Among 10 indium-doped crystals that contain cobalt, a crystal with a change in volume per atom of 2.04 %, within 0.08 %, is sought. Each candidate is calculated in turn with PBE using VASP. The distance to the site's neighbours of each candidate is known from earlier calculations and is listed below.

```
candidate   crystal structure                                                             defect  mean distance to neighbours (Å)
Co2PdPtSi2              P-4m2                                         In-doped, cell of 24 atoms                             2.70
CoCl2                   I-42d                                         In-doped, cell of 30 atoms                             2.50
Co4Si3Ge                   R3                                         In-doped, cell of 32 atoms                             2.67
Co2Si                    Pnma                                         In-doped, cell of 24 atoms                             2.55
CoNiSi4                  R-3m                                         In-doped, cell of 24 atoms                             2.64
Sr2CoH6                 Fm-3m                                         In-doped, cell of 36 atoms                             2.77
Co3NiSi8                Pm-3m                                         In-doped, cell of 24 atoms                             2.47
FeCo2Si               Heusler                                         In-doped, cell of 32 atoms                             2.57
CoSi                    P2_13                                         In-doped, cell of 32 atoms                             2.65
AlCo                   P4/mmm  In-doped, −2% biaxial strain in the (001) plane, cell of 32 atoms                             2.53
```

As a guide, earlier data on indium-doped crystals that contain cobalt show that the change in volume per atom is mostly smaller for those whose distance to the site's neighbours is larger.

Candidate 1 is In-doped FeCo2Si, and the result is 2.63 %.

The result is too high. The next candidate, In-doped CoSi, has a larger distance to the site's neighbours (2.65 Å) and gives 3.03 %.

With In-doped CoSi, the result moved away from the target instead of toward it. The distance to the site's neighbours evidently does not account for everything, and the search continues. With the result too high, the search turns to a larger distance to the site's neighbours. In-doped Sr2CoH6, with 2.77 Å, gives 1.73 %.

With the result too low, the search turns to a smaller distance to the site's neighbours. In-doped Co2PdPtSi2, with 2.70 Å, gives 1.94 %.

Linear estimation from the last two results places the target near a distance to the site's neighbours of 2.67 Å. The closest remaining candidate is In-doped Co4Si3Ge, at 2.67 Å, which gives 2.12 %.

The search ends here, since this crystal meets the target within the tolerance.